Here 13 crystals that contain sulfur are screened for a minimum direct gap of 0.363 eV, with a tolerance of 0.060 eV, by calculating one candidate after the other with WC in Elk. The geometries used here come from an earlier relaxation with PBE. The mean atomic mass, known beforehand for all candidates, is given in the table below.

\begin{tabular}{lrr}
\hline
candidate & structure & mean atomic mass (u) \\
\hline
Zn2SeS & P6\_3mc & 60 \\
Pb2SeS & R-3m & 131 \\
Ag3SI & R3 & 97 \\
MgCdTeS & R3m & 74 \\
Zn2SeS & P-4m2 & 60 \\
Zr3HfS8 & P-4m2 & 59 \\
GeSnS2 & R3m & 64 \\
Cd4SeS3 & P-43m & 78 \\
Li2ZnSnS4 & I-42m & 41 \\
K3SI & R3 & 55 \\
CdZnS2 & P3m1 & 60 \\
NaLiS & half-Heusler & 21 \\
MgCdS2 & P3m1 & 50 \\
\hline
\end{tabular}

Among crystals that contain sulfur, earlier results indicate that a higher mean atomic mass usually goes with a smaller minimum direct gap. That trend is used to guide the search.

1. Li2ZnSnS4 was calculated first and gives a minimum direct gap of 1.623 eV.
2. That is too high, so the next candidate should have a mean atomic mass that is higher: Ag3SI, with 97 u. It gives 0.742 eV.
3. The last two results, joined by a straight line, suggest a mean atomic mass of about 121 u. That makes Pb2SeS the next choice, with 131 u, and it returns 0.356 eV.

Since this meets the target value 0.363 eV, the search is finished.